## Which of the crystals of space group C2/m has the band gap we want

We look for a crystal with a band gap of 3.139 eV, within 0.100 eV, among 12 crystals of space group C2/m, calculating one candidate after another with vdW-DF in SIESTA. Each structure had first been relaxed with r2SCAN, a separate method from that used for the calculations themselves.

What we do know beforehand is the mean atomic mass of every candidate, as follows.

| candidate | mean atomic mass (u) |
|---|---|
| GaInAu2O4 | 80.3 |
| Sc5GaN6 | 31.5 |
| Si2Ge | 42.9 |
| MoP2 | 52.6 |
| GaInAg2O4 | 58.0 |
| GaInCu2O4 | 47.0 |
| Ni3Sn2Bi2 | 118.8 |
| Ca3V2O8 | 26.9 |
| HfZn3AlGa2 | 77.3 |
| Si2Sn | 58.3 |
| Li2GaInO4 | 32.8 |
| SiGe4 | 63.7 |

Earlier results for crystals of space group C2/m show that those with a higher mean atomic mass mostly have a smaller band gap, which helps to guide the choice.

1. First up is Ca3V2O8: its band gap comes out at 3.486 eV.
2. To bring the value down, the next choice has a higher mean atomic mass: Li2GaInO4, at 32.8 u, giving 3.091 eV.

That settles it: this is the crystal that meets the target of 3.139 eV.